PBE+D3 calculations in GPAW are used to identify, among 15 crystals that contain silicon, a crystal whose minimum direct gap equals 4.482 eV within 0.200 eV. One candidate is calculated at a time. The crystal structures had been relaxed beforehand with r2SCAN.

The table below lists the previously known mean atomic mass of each candidate.

```
candidate             mean atomic mass (u)
Mg2SiGeO6 (Cc)                        24.5
SiO2 (P6_422)                         20.0
CaSiO3 (R-3c)                         23.2
SiGeO4 (C222_1)                       27.5
SiGeO4 (Pmma)                         27.5
SiO2 (I-42d)                          20.0
Si2GeSnO8 (Immm)                      31.3
MgSiO3 (R-3)                          20.1
SiC (wurtzite)                        20.0
SiO2 (rutile)                         20.0
SnSiO4 (Pmma)                         35.1
Mg2Si (antifluorite)                  25.6
SiO2 (P6_222)                         20.0
SiO2 (P3_221)                         20.0
SiC (zinc blende)                     20.0
```

The choice of candidates is guided by earlier results for crystals that contain silicon, in which those with a higher mean atomic mass mostly show a smaller minimum direct gap. SnSiO4 is calculated first and gives 2.386 eV. As the result is too low, SiGeO4 (C222_1) is calculated next, its mean atomic mass of 27.5 u being lower. It yields 4.509 eV. The target of 4.482 eV is thus met by this crystal, and no further candidates were examined.